Which of 8 crystals of space group P4mm has a band gap of 1.57 eV, within 0.06 eV? We calculate the band gap with mBJ in VASP, one candidate at a time. A prior relaxation with HSE06 supplies the structures used here. The following list shows the mean atomic mass, known for all candidates.

```
candidate  mean atomic mass (u)
CaTaNO2                    53.4
PbTiO3                     60.6
BaTaNO2                    72.9
SrTaNO2                    62.9
Sc2GaInN4                  41.3
YSc2InN4                   43.7
Sc2AlInN4                  36.0
TiSnO3                     42.9
```

Among crystals of space group P4mm, earlier results show that a higher mean atomic mass mostly goes with a larger band gap. This guides the choice. We start with Sc2AlInN4. Its band gap comes out as 1.10 eV. The result falls short of the target. We move to a higher mean atomic mass and pick TiSnO3 (42.9 u), which gives 1.58 eV. That is within the tolerance, so this crystal is the one sought. The search stops here.